9 films with (010) faces are candidates. Goal: electron affinity 3.8 eV within 0.1 eV. The electron affinity of each is computed in turn with PBEsol in Quantum ESPRESSO. The table below lists the band gap of every candidate, taken from earlier calculations.

```json
[
  {"candidate": "Al2GaInP4(010)", "crystal structure": "Cm", "film": "3.9 Å", "band gap (eV)": 2.0},
  {"candidate": "KHS(010)", "crystal structure": "P2_1/m", "film": "9.7 Å", "band gap (eV)": 3.2},
  {"candidate": "Cu2GeSe3(010)", "crystal structure": "Cc", "film": "11.7 Å", "band gap (eV)": 0.2},
  {"candidate": "HfGeO4(010)", "crystal structure": "P2_1/m", "film": "3.9 Å", "band gap (eV)": 4.5},
  {"candidate": "Al2B3P5(010)", "crystal structure": "Cm", "film": "6.8 Å", "band gap (eV)": 0.7},
  {"candidate": "GaInN2(010)", "crystal structure": "–", "film": "12 Å, In at the surface", "band gap (eV)": 0.5},
  {"candidate": "GaIn3P4(010)", "crystal structure": "Cm", "film": "6.1 Å", "band gap (eV)": 1.1},
  {"candidate": "Zn2Cd3S5(010)", "crystal structure": "Cm", "film": "7.9 Å", "band gap (eV)": 1.9},
  {"candidate": "SrCl2(010)", "crystal structure": "–", "film": "13 Å, Cl at the surface", "band gap (eV)": 5.0}
]
```

For films with (010) faces, earlier results indicate that electron affinities mostly fall as band gaps rise. Candidates are chosen accordingly.

Cu2GeSe3(010) is calculated first: 4.7 eV. Too high. Next is Zn2Cd3S5(010), with the larger band gap of 1.9 eV, giving 4.1 eV. The last two results, joined by a straight line, place the target near a band gap of 2.7 eV. KHS(010), with 3.2 eV, is closest of those left. Result: 1.8 eV. From a straight line through the last two points, the target corresponds to a band gap of about 2.1 eV. Al2GaInP4(010), at 2.0 eV, comes nearest among those left and yields 3.8 eV. This crystal matches the target of 3.8 eV. The search ends after four runs.